## Adjusting share of Zn replaced by Mg to reach a chosen volume per atom in Zn (hcp)

Goal: a volume per atom of 17.09 Å³ (within 0.40 Å³) for Zn (hcp), to be reached by adjusting the share of Zn replaced by Mg. All runs used r2SCAN in VASP. Runs were possible only at 0, 25, 50, 87.5 and 100 %.

The series began at 25 %, with a result of 15.54 Å³.

Since the value was too low and one run gave no direction, the next run was placed at 87.5 %. Result: 21.05 Å³.

Fitting a straight line to the last two runs gave about 43 %. The closest setting on hand, 50 %, was run next and gave 17.20 Å³.

This result was close enough to the target of 17.09 Å³, within the tolerance, and the search was finished.